Setting share of V replaced by Nb to reach a chosen density of states near the Fermi level in V3As (Pm-3n)

This brief records a search for the share of V replaced by Nb that brings the density of states near the Fermi level of V3As (Pm-3n) to 0.512 states/eV per atom, to within 0.005 states/eV per atom, using r2SCAN as implemented in the unnamed code. The admissible settings are limited to 33.3, 50, 83.3 and 100 %.

A first calculation is made at 50 %, with the result 0.610 states/eV per atom. A second run is needed to find the direction, the first value being too high. It is made at 100 % and gives 0.514 states/eV per atom. This lies within the tolerance, and the search ends here.